This page tracks a search: what share of Sc replaced by Al brings the lattice parameter a of ScN (rock salt) to 4.18 Å, to within 0.02 Å? The calculations use r2SCAN in the unnamed plane-wave code. Only 0, 25, 50, 75 and 100 % are available as settings for the runs.

We start at 0 % and get 4.50 Å.

We begin at the edge of the range and get a value that is too high. This leaves one direction open, so we continue with 25 % and obtain 4.41 Å.

Fitting a straight line to the last two runs puts the target near 89 %. We take 100 %, the closest setting, which yields 4.04 Å.

A straight line through the last two runs reaches the target at about 72 %. The nearest available setting is 75 %, which gives 4.19 Å.

The result falls within the tolerance, and we stop after four runs.